Looking for a minimum direct gap of 3.11 eV within 0.10 eV among 14 crystals that contain lithium, calculating one candidate at a time with optB88-vdW in SIESTA 5.4.2.

Each candidate's formation energy is known from previous calculations and listed below.

| candidate | structure | formation energy (eV/atom) |
|---|---|---|
| LiLu4AlS8 | F-43m | -2.06 |
| LiTaNbAgO6 | C2 | -2.54 |
| LiScH2F2 | R3m | -2.14 |
| LiScO2 | P4_12_12 | -3.20 |
| LiLaH2F2 | R3m | -2.25 |
| LiLuH2F2 | R3m | -2.15 |
| LiInNCl | R3m | -0.92 |
| LiAlO2 | P3m1 | -2.81 |
| NaLiAl2S4 | C222_1 | -1.47 |
| Li2MoGeO6 | R-3 | -2.13 |
| KLiTaNbO6 | C2 | -2.89 |
| SrLiZrNbO6 | F-43m | -3.22 |
| LiScO2 | P6_3/mmc | -3.20 |
| LiBiO3 | R-3 | -1.30 |

Among crystals that contain lithium, a higher formation energy mostly goes with a smaller minimum direct gap in earlier results. We use that to guide the choice.

Run 1 is LiInNCl, and the minimum direct gap comes out as 0.98 eV. Too low, so we chose LiLuH2F2, with a lower formation energy of -2.15 eV/atom. It gives 3.86 eV. From a straight line through the last two results, we'd want a formation energy near -1.83 eV/atom. LiLu4AlS8 comes nearest (-2.06 eV/atom) and gives 1.08 eV. That falls short. Trying a lower formation energy with LiScH2F2 (-2.14 eV/atom) gives 3.13 eV. This one fits 3.11 eV within the tolerance, so the search ends here after four runs.